**Tuning the band gap of AlInCdO4 (R3m) by pressure**

Calculations with r2SCAN, performed in VASP 6.6.1, are used to determine the pressure at which AlInCdO4 (R3m) attains a band gap of 1.592 eV, within 0.010 eV. The structures used here had been relaxed previously with a separate method, PBE. No settings other than 0, 5, 10 and 15 GPa are accessible to calculation.

The first run, at 0 GPa, gives 1.374 eV. The value from the first run was too low, and that run already used an extreme setting. So the search can only go one way. 5 GPa comes next and gives 1.476 eV. Drawing a straight line through the two latest results gives about 10.7 GPa for the target. The run is made at 10 GPa, the nearest available setting, and yields 1.561 eV. The previous step fell short of the target in the correct direction. A run further on, at 15 GPa, yields 1.625 eV. No setting was found. The results for 10 GPa and 15 GPa enclose the target of 1.592 eV without either lying within the tolerance. A straight line between them meets the target at about 12.4 GPa. Of the two, 10 GPa gives the nearer value, 1.561 eV.